Among 11 films with (001) faces that contain carbon, we look for a density of states near the Fermi level of 0.146 states/eV per atom. Anything within 0.020 states/eV per atom will do. The density of states near the Fermi level comes from PBE calculations in VASP, done for one candidate after another. Earlier calculations give the mean nearest-neighbour distance of each candidate. They are listed below.

| candidate | crystal structure | film | mean nearest-neighbour distance (Å) |
|---|---|---|---|
| VC(001) | rock salt | 10.4 Å | 2.018 |
| Hf2TaC3(001) | I4/mmm | 20.6 Å | 2.239 |
| HfTa2C3(001) | Immm | 9.6 Å | 2.212 |
| TaC(001) | rock salt | 9.0 Å | 2.140 |
| WMoC(001) | P2_1/c | 12.2 Å | 2.090 |
| ZrTa2C3(001) | Immm | 19.3 Å | 2.232 |
| CaC2(001) | Cmcm | 4.8 Å | 1.744 |
| ZrTiC2(001) | – | 9 Å, Ti at the surface | 2.172 |
| HfTaC2(001) | – | 9 Å, Ta at the surface | 2.189 |
| HfC(001) | – | 9 Å, Hf at the surface | 2.273 |
| Hf5CN4(001) | I4/m | 9.1 Å | 2.182 |

Among films with (001) faces that contain carbon, a larger mean nearest-neighbour distance mostly goes with a lower density of states near the Fermi level. This guides our choice. Our first calculation is for VC(001). It gives 0.588 states/eV per atom. Too high, so the next pick has a larger mean nearest-neighbour distance. That is HfC(001), at 2.273 Å, and it comes out at 0.153 states/eV per atom. That is our crystal. In total we made two runs.